Search among 8 crystals of space group P4/mmm that contain nitrogen for a Young's modulus of 325.93 GPa (tolerance 5.00 GPa). Each candidate run separately, PET-OMat-S in UPET 0.3.1. From earlier calculations, formation energy is already available for each candidate:

| candidate | formation energy (eV/atom) |
|---|---|
| Zr2TiTaN4 | -1.552 |
| ZrTiN2 | -1.731 |
| Mg2Mn6CN | -0.134 |
| TiInN2 | -0.459 |
| TiCrN2 | -1.102 |
| GaInCo6N2 | -0.126 |
| Al3InN4 | -0.711 |
| ZrHfTi2N4 | -1.754 |

For crystals of space group P4/mmm that contain nitrogen, earlier results give a trend: where the formation energy is higher, the Young's modulus is mostly lower. The choice of candidates follows this. The first candidate, Zr2TiTaN4, gives 332.44 GPa. Above target, so higher formation energy next: TiCrN2, formation energy -1.102 eV/atom, gives 329.82 GPa. Accepted as the crystal looked for. Total: two runs.